For ZrHfTe2Se2 (single layer), the biaxial strain in its plane is varied until the calculated mean nearest-neighbour distance equals 2.780 Å within 0.001 Å. All runs use PBE in GPAW 26.7.0. Calculations are available only at the settings 0, +1.2, +2.4 and +3.6 %.

At 0 %, the first calculation yields 2.753 Å. The value so far is too low. Since stretching a crystal usually moves its atoms apart, the next run used +2.4 %, which gave 2.770 Å. From the last two runs, a linear estimate puts the target at roughly +3.8 %. At +3.6 %, the nearest setting available, the result is 2.780 Å. The result falls within the tolerance, which ends the search after three runs.